## Mo2TeSe3 (P3m1): adjusting strain along [11-20] under uniaxial stress to reach a set transverse strain

The question was at which strain along [11-20] under uniaxial stress the transverse strain of Mo2TeSe3 (P3m1) reaches −0.481 %, within 0.040 %. We answered it with PBE+D3(BJ) calculations in GPAW. Runs were only possible at -2.4, -1.2, +1.2 and +2.4 %.

A first run was made at −1.2 % and gave 0.219 %. Because a crystal that is stretched in one direction usually shrinks across it and the last result was too high, the next setting followed directly: +2.4 %. Its run gave −0.462 %. This was close enough to −0.481 %, which ended the search after two runs.